The question addressed here is at which pressure the longitudinal speed of sound of AlNi (CsCl type) equals 6.89 km/s to within 0.02 km/s. Calculations with PBEsol in Quantum ESPRESSO 7.5 are used to answer it. The available runs are restricted to the settings 0, 2.5, 5 and 7.5 GPa.

The search starts at 7.5 GPa, where the result is 7.16 km/s.

Because the initial run was made at the extreme setting and its value was too high, the search could continue in one direction only. At 5 GPa the value is 7.05 km/s.

A linear estimate from the last two runs places the target near 1.4 GPa. The closest setting available, 2.5 GPa, yields 6.90 km/s.

This meets the target within the tolerance, and the search is concluded.